The biaxial strain in the (11-20) plane at which the volume per atom of SiGe (P3m1) reaches 20.950 Å³, within 0.090 Å³, is sought here by calculations with MACE-MPA-0 in MACE 0.3.16. The settings considered here are restricted to -3, -1.5, 0, +1.5 and +3 %.

An initial run is made at +1.5 % and results in 22.234 Å³.

It is known that stretching a crystal usually gives it more volume. With the current value too high, the calculation was therefore repeated at 0 %, which yielded 21.770 Å³.

From a straight line through the two most recent results, the target is expected at about -2.7 %. The run is made at -3 %, the nearest available setting, and gives 20.925 Å³.

The result is therefore sufficiently close to the target of 20.950 Å³, and no further runs were needed.